# Adjusting the biaxial strain in the (0001) plane to obtain a chosen effective hole mass for MoSe2 (R3m)

To find the biaxial strain in the (0001) plane at which MoSe2 (R3m) has an effective hole mass of 0.856 mₑ, within 0.010 mₑ, a series of LDA (VWN) calculations was run in FLEUR. The geometries of the crystals come from an earlier relaxation with PBE+D3(BJ). Runs can be performed at -1.5, -0.75, 0, +0.75 and +1.5 %, and at no settings in between.

A first calculation at 0 % returns 0.893 mₑ.

The value is above the target. Since one run alone does not indicate the direction, a second calculation follows at -1.5 %, yielding 1.022 mₑ.

A linear estimate from the last two results places the target near +0.43 %, so the next run is at +0.75 %, the closest available setting. It yields 0.829 mₑ.

Both neighbouring settings, 0 % and +0.75 %, miss the tolerance, although the target of 0.856 mₑ lies between their results. The search therefore reports +0.75 % as the closest, with 0.829 mₑ. Interpolating linearly between the two results gives an estimate of about +0.43 %.